# Screening crystals of space group C2 by formation energy

We search 13 crystals of space group C2 for a formation energy of −2.5850 eV/atom, within 0.1000 eV/atom. Candidates are calculated one by one with PBEsol in GPAW 26.7.0. The candidates and their known mean atomic mass are as follows.

| candidate | mean atomic mass (u) |
|---|---|
| TaSi5Ge6 | 63.1 |
| TiNiSi2Ge2 | 51.3 |
| MgZn3Si4O12 | 26.2 |
| Cu3AgHg2Sn2Te8 | 122.4 |
| AlGa3Ag4Te8 | 105.5 |
| TiTaSi2Ge2 | 71.7 |
| HfTiSi2Ge2 | 71.3 |
| Al3InCd2Se8 | 75.2 |
| CuAg3Hg2Sn2Te8 | 127.9 |
| CdAu10Sn | 183.4 |
| Hf3Si2Ge2SnO16 | 46.3 |
| Mg3ZnSi4O12 | 22.1 |
| GaInAu4 | 162.1 |

Earlier results on crystals of space group C2 show mean atomic mass and formation energy rising together in most cases. So a higher mean atomic mass points to a higher formation energy.

Starting with Cu3AgHg2Sn2Te8, we obtain −0.1197 eV/atom. The value is too high. Next comes Mg3ZnSi4O12, whose mean atomic mass is lower, at 22.1 u. It gives −2.6793 eV/atom. That matches the target of −2.5850 eV/atom. The search ends here.